Searching crystals that contain titanium for a given maximum zone-centre phonon frequency without LO shift

Which of 10 crystals that contain titanium has a maximum zone-centre phonon frequency without LO shift of 284.39 cm⁻¹, within 10.00 cm⁻¹? Candidates are calculated one at a time, using PBE in CP2K 2026.2. Earlier calculations give the mean nearest-neighbour distance of each candidate:

| candidate | structure | mean nearest-neighbour distance (Å) |
|---|---|---|
| Ti3AlGe | Pm-3m | 2.53 |
| Ti2CdN2 | P4mm | 2.07 |
| SrTiO3 | P4mm | 2.08 |
| SrTiSi2 | Pmc2_1 | 2.64 |
| Ba2HfTiSe6 | Fm-3m | 2.78 |
| TiPtSi | half-Heusler | 2.55 |
| LaTi2S4I | P4/mmm | 2.50 |
| TiSi2 | fluorite | 2.58 |
| HfTiSi2Ge2 | F222 | 2.65 |
| TiAlC2 | P4/mmm | 2.15 |

Among crystals that contain titanium, a larger mean nearest-neighbour distance mostly goes with a lower maximum zone-centre phonon frequency without LO shift. Earlier results show this. The choice of candidate follows it.

The opening candidate, SrTiO3, yields 549.87 cm⁻¹.

Too high. TiSi2, with a larger mean nearest-neighbour distance of 2.58 Å, comes next. It yields 291.60 cm⁻¹.

This is the crystal that was looked for. The search took two runs.